Target: a volume per atom of 32.85 Å³ for BaS (rock salt), within 0.05 Å³, reached by adjusting the biaxial strain in the (111) plane. Method: r2SCAN, in VASP. Within this protocol, a run can be made at each of -1.5, -0.75, 0, +0.75 and +1.5 %, and at no setting outside this list.

We begin at 0 %, which yields 33.11 Å³. The present result is too high, and stretching a crystal usually gives it more volume. This points to −1.5 % as the next setting. There the value comes out at 32.56 Å³. A straight line through the last two runs reaches the target at about −0.71 %. The nearest available setting is −0.75 %, which gives 32.84 Å³. The deviation from the target is now within the tolerance. The search therefore ends after three runs.